Goal: among 10 crystals of space group R3m that contain sulfur, find one with a band gap of 0.98 eV within 0.06 eV. The band gap is computed with LDA in SIESTA for one candidate after another. The crystal structures were relaxed beforehand with PBE.

The mean atomic mass of each candidate is known in advance, as listed here.

| candidate | mean atomic mass (u) |
|---|---|
| Cd5SeS4 | 77 |
| Zn5SeS4 | 53 |
| ZnHgTeS | 106 |
| CuHgTeS | 106 |
| CuBS2 | 35 |
| ZnCdSeS | 72 |
| MgZn4S5 | 45 |
| Hg5SeS4 | 121 |
| HfSeS | 97 |
| CdHgTeS | 118 |

Earlier results for crystals of space group R3m that contain sulfur show that those with a higher mean atomic mass mostly have a smaller band gap. This relation guides the choice among the candidates. The first calculation, for HfSeS, gives a band gap of 0.20 eV. Below the target, so next comes ZnCdSeS, whose mean atomic mass is lower at 72 u. It gives 0.95 eV. The result meets the target value 0.98 eV, so this is the crystal I was looking for.